### Finding the biaxial strain in the (001) plane that gives Zr2HfTiO8 (I-4) a target mean nearest-neighbour distance

Using PBEsol in SIESTA 5.4.2, we looked for the biaxial strain in the (001) plane at which the mean nearest-neighbour distance of Zr2HfTiO8 (I-4) equals 1.9978 Å to within 0.0020 Å. The calculations can only be carried out at 0, +1, +2 and +3 %, so the answer has to come from among these settings.

A first run at 0 % comes out at 1.9778 Å. Our current value is too low. Physics points the way here: stretching a crystal usually moves its atoms apart. Following that, we moved to +1 % and obtained 1.9856 Å.

From a straight line through the previous two points, the target should lie at roughly +2.6 %. Running at the nearest setting, +3 %, gives 2.0023 Å. A straight line through the last two runs reaches the target at about +2.5 %. The nearest available setting is +2 %, and it gives 1.9940 Å. We have to stop here without a match. The settings +2 % and +3 % sit next to each other, and their results bracket the target of 1.9978 Å, but both miss it by more than the tolerance allows. The better one is +2 %, at 1.9940 Å, and a straight line between them crosses the target near +2.5 %.

The table below lists every run described above, in the order they were carried out.

| strain (%) | mean nearest-neighbour distance (Å) |
|---|---|
| 0 | 1.9778 |
| 1 | 1.9856 |
| 3 | 2.0023 |
| 2 | 1.9940 |